Which of 10 films that contain oxygen has an ionisation energy of 5.56 eV, within 0.10 eV? Candidates are calculated one at a time with RPBE in VASP 6.6.1. Crystal structures come from a prior relaxation with PBEsol. Earlier calculations give the band gap of each candidate:

```json
[
  {"candidate": "Ta2O5(010)", "crystal structure": "Cmmm", "film": "6.5 Å", "band gap (eV)": 2.01},
  {"candidate": "Hf3W2O10(001)", "crystal structure": "–", "film": "8 Å, W at the surface", "band gap (eV)": 0.34},
  {"candidate": "TiO2(100)", "crystal structure": "P4_2/mnm", "film": "6.9 Å", "band gap (eV)": 2.15},
  {"candidate": "Cu2O(111)", "crystal structure": "Pn-3m", "film": "9.8 Å", "band gap (eV)": 0.57},
  {"candidate": "AlCuO2(11-20)", "crystal structure": "P6_3/mmc", "film": "7.1 Å", "band gap (eV)": 1.58},
  {"candidate": "SiO2(0001)", "crystal structure": "P3_221", "film": "10.9 Å", "band gap (eV)": 3.90},
  {"candidate": "YScO3(100)", "crystal structure": "C2/m", "film": "5.8 Å", "band gap (eV)": 3.66},
  {"candidate": "Nb2O5(010)", "crystal structure": "Pmmn", "film": "12.9 Å", "band gap (eV)": 1.28},
  {"candidate": "MgO(10-10)", "crystal structure": "P6_3/mmc", "film": "15.1 Å", "band gap (eV)": 3.15},
  {"candidate": "SiGeO4(001)", "crystal structure": "P2_1", "film": "21.1 Å", "band gap (eV)": 2.76}
]
```

Among films that contain oxygen, earlier results show that a larger band gap mostly goes with a higher ionisation energy. This guides the choice of candidates. Cu2O(111) comes first and gives 4.58 eV. Next, with a larger band gap: Nb2O5(010) (1.28 eV), giving 5.63 eV. With this crystal the target 5.56 eV is met, and the search ends after two runs.